At what pressure does the basal-plane product of resistivity and mean free path of MoC (WC type) reach 14.991 ×10⁻¹⁶ Ω m², to within 0.020 ×10⁻¹⁶ Ω m²? In this example we answer that question with PBEsol calculations in ABINIT 10.8.3. Only the following settings are available for the runs: 0, 5, 10, 15 and 20 GPa.

Starting at 15 GPa, we obtain 14.821 ×10⁻¹⁶ Ω m². The value is too low, but with only one run we do not yet know which direction to take. A second run at 20 GPa gives 14.769 ×10⁻¹⁶ Ω m². A linear estimate from the last two runs points to about -1.3 GPa. The nearest setting we can use is 0 GPa, and it gives 15.172 ×10⁻¹⁶ Ω m².

A straight line through the last two runs reaches the target at about 9.0 GPa. The nearest setting available is 10 GPa, which gives 14.915 ×10⁻¹⁶ Ω m². Fitting a straight line to the last two runs puts the target at about 7.0 GPa. Running at the nearest available setting, 5 GPa, we obtain 15.038 ×10⁻¹⁶ Ω m². The settings 5 GPa and 10 GPa are neighbours, and the target of 14.991 ×10⁻¹⁶ Ω m² lies between their results, but neither result is within the tolerance. The closest is 5 GPa, with 15.038 ×10⁻¹⁶ Ω m². A straight line between the two results would reach the target at about 6.9 GPa.